Screening crystals of four elements for a target formation energy

Using PBE in VASP, I went through 14 crystals of four elements one at a time to find one with a formation energy of −2.33 eV/atom, allowing 0.09 eV/atom.

Earlier calculations had given the mean nearest-neighbour distance for every candidate, listed below.

```
candidate,mean nearest-neighbour distance (Å)
Ba3Mg2Zr3Sb10 (Amm2),3.01
Mg2ZnCdO4 (P3m1),2.01
YScMn2O6 (P-3m1),1.98
Mg6AlB3S12 (Pm),2.09
HfTiCd2O6 (R3),2.05
Al8Bi4As3P (R3m),2.54
Ru2MoSi4Ge2 (Cm),2.49
LaNbPb2O6 (P4/mmm),2.27
Al2GaIn2Sb5 (R3m),2.74
K4Si7Sn5P12 (Pm),2.49
Y2Ni3SbCl (R3m),2.51
Pb4TeSe2S (R3m),3.10
ZrHfRe2Si2 (Pm),2.59
Zn3CdTe2O2 (P-4m2),2.33
```

Among crystals of four elements, earlier results showed mean nearest-neighbour distance and formation energy mostly rising together: a larger mean nearest-neighbour distance usually meant a higher formation energy. This guided the choice.

The search began with Y2Ni3SbCl, for which I got −0.52 eV/atom. Too high, so I moved to a smaller mean nearest-neighbour distance and tried YScMn2O6, whose mean nearest-neighbour distance is 1.98 Å. The result was −2.62 eV/atom. A linear estimate from the previous two results put the target at a mean nearest-neighbour distance near 2.05 Å. Next was HfTiCd2O6, whose mean nearest-neighbour distance of 2.05 Å was the closest left, and it came out at −2.35 eV/atom. With this crystal inside the tolerance, the search was complete after three runs.